**Selection of a crystal by Debye temperature from crystals that contain iodine**

This search runs through 11 crystals that contain iodine one at a time, calculating the Debye temperature with PET-OMAD-S in UPET 0.3.1, until one gives 157 K within 3 K. Known values of the mean nearest-neighbour distance, from previous calculations, for all candidates:

```
candidate  structure  mean nearest-neighbour distance (Å)
Cu4ICl3        P-43m                                 2.34
LiI        rock salt                                 2.95
KI         rock salt                                 3.50
CsI        rock salt                                 3.82
BaSrPI           R3m                                 3.17
RbI        rock salt                                 3.65
NaI        rock salt                                 3.20
Rb3KI4         Pm-3m                                 3.62
Ba2CuIO2        R-3m                                 2.35
NaCaI3          Pnma                                 3.06
LiAlPI           R3m                                 2.41
```

Earlier results for crystals that contain iodine show that those with a larger mean nearest-neighbour distance mostly have a lower Debye temperature. This guides the choice of candidates.

The search starts with Ba2CuIO2, which gives 179 K. The value is too high. The candidate LiI has a larger mean nearest-neighbour distance, 2.95 Å, and its result is 208 K. Contrary to the rule of thumb, LiI lies further from the target. Factors other than the mean nearest-neighbour distance play a part. The search goes on. Since the value is above the target, the search moves to a larger mean nearest-neighbour distance. Rb3KI4, at 3.62 Å, yields 109 K. A straight line through the two latest results gives a mean nearest-neighbour distance of about 3.30 Å. NaI comes nearest with 3.20 Å, and its result is 157 K. With this result inside the tolerance, the crystal is identified and the search is complete after four runs.